# Data on VInPb2O6 (Pmm2): density versus biaxial strain in the (001) plane

At which biaxial strain in the (001) plane does the density of VInPb2O6 (Pmm2) come to 7.623 g/cm³, within 0.005 g/cm³? The question was answered with rev-vdW-DF2 calculations carried out in VASP 6.6.1. Runs are available at -1, 0, +1 and +2 % and at no other settings, which means the setting in question can only be one of these.

Starting at 0 %, the calculation gives 7.632 g/cm³. It is known that stretching a crystal usually lowers its density. With the current value too high, this pointed the search toward +1 %, and the run there gave 7.608 g/cm³. Although 7.623 g/cm³ falls between the results of the adjacent settings 0 % and +1 %, neither lies within the tolerance, so the search ends without a match. The best available setting is 0 %, giving 7.632 g/cm³, and interpolating linearly between the two results gives about +0.4 %.